Using CP2K with PBE, I determine which of 11 crystals that contain thallium has a band gap of 0.6 eV, to within 0.1 eV, by calculating one candidate after another. The crystal structures were relaxed beforehand with r2SCAN. Known beforehand is the mean atomic mass of each candidate, as listed here:

| candidate | mean atomic mass (u) |
|---|---|
| Tl6SiGeF14 (Cmmm) | 72.41 |
| Tl2SnCl6 (Fm-3m) | 82.24 |
| TlHgCl3 (cubic perovskite) | 102.26 |
| GaInTl2Se4 (I-42m) | 113.65 |
| SrTl2PbI6 (C2/m) | 146.50 |
| TiTl2F6 (P-3m1) | 63.40 |
| InTlSe2 (I4/mcm) | 119.29 |
| KTiTlF6 (P3m1) | 45.04 |
| GaTlSe2 (I4/mcm) | 108.01 |
| CsTlCl3 (Fm-3m) | 88.73 |
| MgTlBi (P4/nmm) | 145.89 |

I guide the choice by a trend seen in earlier results for crystals that contain thallium: those with a higher mean atomic mass mostly have a smaller band gap.

1. I start with MgTlBi. Its band gap comes out as 0.0 eV.
2. With the result below the target, I go to a lower mean atomic mass and calculate InTlSe2 (119.29 u). It gives 0.6 eV.

This is the crystal sought. The search is complete.